We search 13 single layers for one with an effective electron mass of 0.61 mₑ to within 0.03 mₑ. Candidates are calculated one after another using PBE in GPAW 26.7.0. Prior to these calculations, the structures were relaxed with PBEsol. Earlier calculations provide the band gap for every candidate. These values are collected below.

| candidate | band gap (eV) |
|---|---|
| Ga3As3H2 | 0.83 |
| HgSbSe2S | 0.80 |
| Hf2SnO6 | 3.42 |
| As2Te3 | 0.78 |
| AgBiCl4 | 1.52 |
| Hf2SnS6 | 1.02 |
| Al2GaIn3Se6 | 2.02 |
| As2Te2S | 0.75 |
| Pb2SeSO6 | 3.55 |
| Ge5SnTe3Se3 | 0.66 |
| HgSbSe3 | 0.61 |
| NaBiCl4 | 2.85 |
| Mo2Se3S | 1.58 |

Earlier results for single layers show that those with a larger band gap mostly have a larger effective electron mass. This tendency guides the choice among the candidates.

A first calculation for Hf2SnO6 yields 0.67 mₑ.

This is too high, so a crystal with a smaller band gap comes next: NaBiCl4, whose band gap is 2.85 eV. It gives 0.60 mₑ.

No further crystals need to be examined, since this one meets the target within the tolerance.